Which of 10 crystals that contain aluminium has a longitudinal speed of sound of 3.3 km/s, within 0.1 km/s? Candidates are calculated one at a time, using PET-OMat-S in UPET 0.3.1.

The mean nearest-neighbour distance of every candidate is known from earlier calculations. It is listed below.

```
candidate            mean nearest-neighbour distance (Å)
TaAlCoRu (Pmmm)                                    2.627
BeAlCo2 (Heusler)                                  2.371
YSc2Al3N6 (Cm)                                     2.097
ScAl2InN4 (Ama2)                                   1.960
AlIn3Cu2Au2Te8 (C2)                                2.678
ThAl8Fe4 (I4/mmm)                                  2.613
Al2NiPt (P2_1)                                     2.476
Al3SbAsP (Imm2)                                    2.489
AlGa2As2N (Cm)                                     2.133
AlIn2SbP2 (Imm2)                                   2.556
```

For crystals that contain aluminium, mean nearest-neighbour distance and longitudinal speed of sound tend to move in opposite directions. Earlier results show a larger mean nearest-neighbour distance mostly paired with a lower longitudinal speed of sound. This steers the choice.

Candidate one is TaAlCoRu. Result: 5.4 km/s.

The result exceeds the target. So the search moves to a larger mean nearest-neighbour distance, picking AlIn3Cu2Au2Te8 (2.678 Å). The result is 3.3 km/s.

This crystal meets the target of 3.3 km/s. The search stops.